The pressure at which Pd (fcc) reaches a target shortest interatomic distance

At which pressure does the shortest interatomic distance of Pd (fcc) come to 2.773 Å, within 0.004 Å? We determine this with r2SCAN in the unnamed plane-wave code. Only the settings -2, 0, 9, 15 and 30 GPa are open to calculation.

At 0 GPa, the first run yields 2.764 Å. So far the result is too low, and pressure usually brings the atoms closer together. The search therefore continues with −2 GPa and obtains 2.774 Å. This lies within the tolerance of the target, so the search ends.